Candidates: 11 crystals that contain niobium. The formation energy of each is calculated in turn with r2SCAN in VASP 6.6.1 until one reaches -2.9058 eV/atom within 0.1000 eV/atom. For each candidate, mean nearest-neighbour distance is already available from earlier calculations:

```
candidate  structure  mean nearest-neighbour distance (Å)
TaNbAs2         R-3m                                2.621
K6NbVSe8          R3                                2.708
Hf2TaNbC4       C2/m                                2.257
TaNb3C4         Imm2                                2.265
NbBiTe4       P2_1/m                                2.862
TaNb3Si8        C222                                2.542
Ta3NbC4        P-6m2                                2.143
Ta3Nb           Cmmm                                2.861
ZrNbO4         P-4m2                                2.053
Ta3Nb3Ga4       Amm2                                2.567
NbAl2Ru        I-4m2                                2.771
```

Guide for crystals that contain niobium: a larger mean nearest-neighbour distance mostly means a higher formation energy, according to earlier results. The first candidate is TaNbAs2, with a formation energy of -0.1925 eV/atom. To bring the value down, a crystal with a smaller mean nearest-neighbour distance is taken: ZrNbO4, at 2.053 Å. Its result is -3.1774 eV/atom. A straight line through the last two results places the target at a mean nearest-neighbour distance of about 2.105 Å. Of the remaining candidates, Ta3NbC4 is nearest, at 2.143 Å, and gives -0.5839 eV/atom. The mean nearest-neighbour distance window set by the results and the search rule, 2.053 Å to 2.143 Å, contains no untried candidate, so the search ends without a match. The closest result was for ZrNbO4, which gave -3.1774 eV/atom.